# TaN (P-62m): finding the biaxial strain in the (0001) plane for a given mean nearest-neighbour distance

Search for the biaxial strain in the (0001) plane that brings the mean nearest-neighbour distance of TaN (P-62m) to 2.052 Å, within 0.002 Å. The values are calculated with revTPSS in VASP. Only the following settings are available: -3, -2, -1 and 0 %.

The search begins at 0 %, with a result of 2.087 Å. Because stretching a crystal usually moves its atoms apart and the current value is too high, the next setting to try is -2 %. This yields 2.064 Å.

By a linear estimate the target lies near -3.0 %. The nearest setting available is -3 %. Result: 2.053 Å. This lies within the tolerance. The search ends.